**Choosing the strain along [010] under uniaxial stress for a wanted mean nearest-neighbour distance of GaAlP2 (Cm)**

Which strain along [010] under uniaxial stress brings the mean nearest-neighbour distance of GaAlP2 (Cm) to 2.3711 Å, within 0.0005 Å? SevenNet-l3i5 calculations in SevenNet 0.13.0 give the answer. We can run at -1.2, 0, +1.2 and +2.4 % only.

A first run at 0 % yields 2.3758 Å. Stretching a crystal usually moves its atoms apart. With the current value too high, the next setting is −1.2 %, which yields 2.3708 Å. The target, 2.3711 Å, is reached within tolerance, so the search ends here after two runs. Interpolation between the runs puts exactly 2.3711 Å at about −1.13 %.